The Fermi velocity should be 0.959 ×10⁵ m/s, within 0.100 ×10⁵ m/s. Candidates: 14 crystals that contain chlorine, calculated in turn with LDA in Elk. Before the calculations, each structure was relaxed using PBE+D3(BJ).

The table lists the mean atomic mass, known beforehand, for each candidate.

<table>
<tr><th>candidate</th><th>mean atomic mass (u)</th></tr>
<tr><td>SnSbCl (P3m1)</td><td>92.0</td></tr>
<tr><td>NbSbCl (P3m1)</td><td>83.4</td></tr>
<tr><td>NbBiCl (P3m1)</td><td>112.4</td></tr>
<tr><td>HfCl (R-3m)</td><td>107.0</td></tr>
<tr><td>TaSbCl (P3m1)</td><td>112.7</td></tr>
<tr><td>ZrCl (R-3m)</td><td>63.3</td></tr>
<tr><td>CuCl2 (CdI2 type)</td><td>44.8</td></tr>
<tr><td>NbPCl (P3m1)</td><td>53.1</td></tr>
<tr><td>MoCl (R-3m)</td><td>65.7</td></tr>
<tr><td>CuCl2 (P4/mmm)</td><td>44.8</td></tr>
<tr><td>ScCl (R-3m)</td><td>40.2</td></tr>
<tr><td>NbSbCl (R3m)</td><td>83.4</td></tr>
<tr><td>ZrCl (wurtzite)</td><td>63.3</td></tr>
<tr><td>CuCl2 (fluorite)</td><td>44.8</td></tr>
</table>

The choice of candidates follows a trend seen earlier for crystals that contain chlorine. Those with a higher mean atomic mass mostly have a higher Fermi velocity.

1. First candidate: NbSbCl (P3m1), Fermi velocity 4.195 ×10⁵ m/s.
2. Above target. Next is ScCl, with a lower mean atomic mass of 40.2 u: 0.910 ×10⁵ m/s.

This crystal meets the target within the tolerance. The search stops here.